At what biaxial strain in the (001) plane does Mg4ZrN4 (P-43m) attain a mean nearest-neighbour distance of 2.124 Å, to within 0.001 Å? Calculations with PET-OMAD-S in UPET are used to answer this. Calculations are available only at the following settings: 0, +0.5, +1 and +1.5 %.

The search begins at +0.5 %, where the result is 2.114 Å. The result up to this point is too low. Given that stretching a crystal usually moves its atoms apart, the setting +1 % is examined next. It gives 2.119 Å. A linear estimate from the last two runs places the target near +1.50 %. The closest setting available is +1.5 %, which yields 2.124 Å. This is within the tolerance around the target, and no further runs are needed. The search required three runs in total.